Target minimum direct gap among crystals that contain gallium

The search covers 10 crystals that contain gallium and looks for a minimum direct gap of 1.294 eV within 0.060 eV. Each candidate is calculated in turn with revPBE in Elk 10.4.9. The structures were relaxed beforehand with PBEsol. The mean atomic mass of each candidate is already known:

```
candidate      structure  mean atomic mass (u)
GaP          zinc blende                    50
GaAlP2             P-4m2                    40
GaAlN2             P-4m2                    31
YScGaN3             P3m1                    41
AlGa3Sb2As2        P-4m2                    79
AlGa2InAs4         P-4m2                    73
AlGa3As2P2         P-4m2                    56
AlGa2InP4          P-4m2                    51
Ga2AsP             P-4m2                    61
GaP                 R-3m                    50
```

In earlier results on crystals that contain gallium, mean atomic masses and minimum direct gaps mostly move in opposite directions, a higher mean atomic mass going with a smaller minimum direct gap. The search relies on this.

The search starts with YScGaN3, whose minimum direct gap comes out as 1.823 eV. Since the value is too high, the next candidate is GaP (zinc blende), whose mean atomic mass is higher (50 u). Result: 1.993 eV. The step to GaP (zinc blende) led away from the target, which shows that mean atomic mass is only a rough guide. The search proceeds. To lower the result, Ga2AsP is tried, with a higher mean atomic mass of 61 u. It gives 1.207 eV. The last two results give a linear estimate of about 60 u for the mean atomic mass, so AlGa3As2P2, at 56 u, is next. It gives 1.305 eV. With this crystal the target 1.294 eV is met, and the search ends after four runs.